**The minimum direct gap of CdPbO2 (single layer) as a function of biaxial strain in its plane**

Using MS2 in VASP 6.6.1, we looked for the biaxial strain in its plane at which the minimum direct gap of CdPbO2 (single layer) comes to 2.944 eV, allowing a deviation of 0.010 eV. Each structure was first relaxed with PBEsol, and these calculations started from the result. Calculations are available only at -2, -1, 0, +1 and +2 %, so the answer is limited to these settings.

The first run, at 0 %, gives 2.970 eV.

Since the value is too high and one run cannot tell which way to go, we checked -2 % as well and found 2.818 eV.

Between -2 % and 0 % the value passes the target, so -1 % is chosen next. The result is 2.905 eV.

Since the target of 2.944 eV lies between the results for -1 % and 0 %, which are neighbours among the available settings, and neither is within the tolerance, the search finds no suitable setting. The best is 0 % with 2.970 eV. A straight line through both results meets the target near -0.4 %.